Sought is the thickness of a film with (0001) faces at which Ga2Se3 (P6_122) has an electron affinity of 4.01 eV (within 0.04 eV). Calculations with PBEsol in VASP are used for this. No settings other than 6.4, 9.6, 12.8 and 16 Å are accessible for the runs.

A starting run at 9.6 Å yields 4.63 eV. This lies above the target. To see which way to go, a second run is made at 12.8 Å, which gives 4.77 eV.

The search is turned around to 6.4 Å, on the other side. This gives 3.99 eV. With this, the target of 4.01 eV is met within the tolerance, and the search is ended.